Finding the share of B replaced by Al that gives B6O (R-3m) the wanted lattice parameter a

This search concerns B6O (R-3m). We want the share of B replaced by Al at which its lattice parameter a is 5.985 Å, within 0.100 Å. All runs use PBEsol in VASP. The available settings are 0, 16.7, 66.7, 83.3 and 100 %. No other values can be used.

At 66.7 %, the first run gives 6.746 Å.

This is too high. One run does not show which way to go. So we make a second run at 0 %. It gives 5.370 Å.

A straight line through the last two points crosses the target near 30 %. The closest setting we can run is 16.7 %. It gives 5.926 Å.

The result is within the tolerance. The search is done.